### Adjusting pressure to reach a chosen minimum direct gap in SiSn (P6_3mc)

Goal for SiSn (P6_3mc): find the pressure that gives a minimum direct gap of 1.13 eV, to within 0.02 eV. Runs are done in GPAW at the HSE06@PBE level. Relaxation of the structures was done separately, with PBEsol, before the runs listed here. The available settings are 0, 2, 4, 6 and 8 GPa, and no others can be run.

First run at 0 GPa: 0.95 eV.

First run used the outermost setting, and the value was too low. That leaves settings on one side only. Next: 4 GPa, which gives 1.12 eV. That is within the tolerance of the target, so the search stops here.